This search goes through 14 crystals of four elements to find one with a density of 1.219 g/cm³ within 0.200 g/cm³. Candidates are calculated one by one using rev-vdW-DF2 in CP2K 2026.2.

The following table gives the known mean atomic mass for each candidate.

```
candidate           mean atomic mass (u)
SrIn2SbP (P6_3mc)                   94.0
BaYSe2F (P4/mmm)                    80.6
Ge3Sn4Pb4C5 (P3m1)                  98.8
ZrHfSiGe (Pm)                       92.6
ZnCd4HgS6 (Pm)                      75.7
ReWMoS6 (Cm)                        73.2
TiMoTe3S (P3m1)                     93.1
Hg4SnTe4Se (R3m)                   151.0
TiWMo2Se8 (Pm)                      87.9
HfTiNb2Si8 (P2)                     53.1
NaSrInHg (P4/nmm)                  106.5
LiCSN (R3m)                         16.3
NbWTe2S2 (P3m1)                     99.3
ScInAsCl (R3m)                      67.5
```

We can use a trend from earlier results here. For crystals of four elements, those with a higher mean atomic mass mostly also have a higher density.

For HfTiNb2Si8, the first crystal we try, the result is 5.865 g/cm³.

Since the result is too high, the next candidate should have a lower mean atomic mass. We take LiCSN (16.3 u) and get 1.343 g/cm³.

With this result, the crystal we were after has been found.